**Screening crystals that contain magnesium for a target maximum zone-centre phonon frequency without LO shift**

Which of 9 crystals that contain magnesium has a maximum zone-centre phonon frequency without LO shift of 383 cm⁻¹, within 10 cm⁻¹? The maximum zone-centre phonon frequency without LO shift is calculated for one candidate at a time with PBE in the unnamed code.

Listed below is the mean nearest-neighbour distance for each candidate, as found in earlier calculations.

| candidate | structure | mean nearest-neighbour distance (Å) |
|---|---|---|
| CaMgGeSe3 | P-6 | 2.70 |
| MgHfSi | P6_3/mmc | 2.73 |
| MgSi2GeO7 | C2 | 1.70 |
| Mg2Cd4TeS5 | P3m1 | 2.54 |
| MgZnO2 | Pmn2_1 | 1.99 |
| BaMgGa4 | Pmmm | 2.76 |
| MgCdTe2 | Cm | 2.83 |
| Mg3HgSeS3 | P3m1 | 2.50 |
| MgF2 | P4_2/mnm | 2.02 |

Among crystals that contain magnesium, a larger mean nearest-neighbour distance has mostly gone with a lower maximum zone-centre phonon frequency without LO shift in earlier results, and the search uses this as a guide.

First comes MgCdTe2, whose maximum zone-centre phonon frequency without LO shift comes out as 251 cm⁻¹. For CaMgGeSe3, chosen for its smaller mean nearest-neighbour distance of 2.70 Å after a result that was too low, the calculation gives 205 cm⁻¹. The result for CaMgGeSe3 moved away from the target, against the rule of thumb, so the mean nearest-neighbour distance is not all that counts. The search continues. The next candidate, Mg2Cd4TeS5, has a smaller mean nearest-neighbour distance (2.54 Å), as the last result was too low. It gives 373 cm⁻¹. The target is met by Mg2Cd4TeS5, at 373 cm⁻¹.